### Search over share of Hf replaced by Ti for a target volume per atom of ZrHf3S8 (P2/m)

The target was a volume per atom of 20.6 Å³ for ZrHf3S8 (P2/m), with a tolerance of 0.1 Å³, and the setting to find was the share of Hf replaced by Ti. All runs used LDA in SIESTA 5.4.2. The calculations could only be run at 0, 33.3, 66.7 and 100 %.

Starting at 33.3 %, I got 19.9 Å³. The value was below the target, but a single run gave no direction, so I tried 0 % as well. That gave 20.6 Å³. With that run inside the tolerance, the search was complete after two runs.